Using PET-MAD-S 1.6+D3(BJ) in UPET 0.3.1, we look for the biaxial strain in the (0001) plane that gives Mo4Se3S5 (P3m1) a density of 5.65 g/cm³, within 0.01 g/cm³. We are restricted to the settings -1, 0, +1 and +2 %, since these are the only ones for which calculations can be run.

A first calculation at 0 % yields 5.75 g/cm³.

It helps here to recall that stretching a crystal usually lowers its density. The value obtained so far is too high, so the next run uses +1 %, on the side this indicates, and yields 5.66 g/cm³. With this result inside the tolerance, the search is complete. It took two runs.